We look for the strain along [0001] under uniaxial stress that brings the maximum zone-centre phonon frequency without LO shift of ScInN2 (R-3m) to 568.10 cm⁻¹ (tolerance 0.50 cm⁻¹), calculating with PBE in Quantum ESPRESSO 7.5. The choice is limited to -0.75, 0, +0.75 and +1.5 %. Settings in between can't be run.

A first run at 0 % comes out at 564.85 cm⁻¹.

That falls short of the target. A second run at -0.75 % should show the direction, and it gives 567.98 cm⁻¹. This meets the target, and we stop.